## Finding the biaxial strain in the (110) plane at which MgZrOs2C4 (P4mm) reaches a target volume per atom

Target: a volume per atom of 12.29 Å³ ± 0.02 Å³ for MgZrOs2C4 (P4mm). Runs with CHGNet 0.3.0 in the chgnet package vary the biaxial strain in the (110) plane until the target is met. Runs are possible only at -2, -1, 0, +1 and +2 %.

We start at 0 % and get 12.22 Å³. With the value too low, the search turns to +1 %, because stretching a crystal usually gives it more volume. The run gives 12.30 Å³. The value falls within the tolerance. No further run is needed. The runs, interpolated, place exactly 12.29 Å³ at roughly +0.87 %.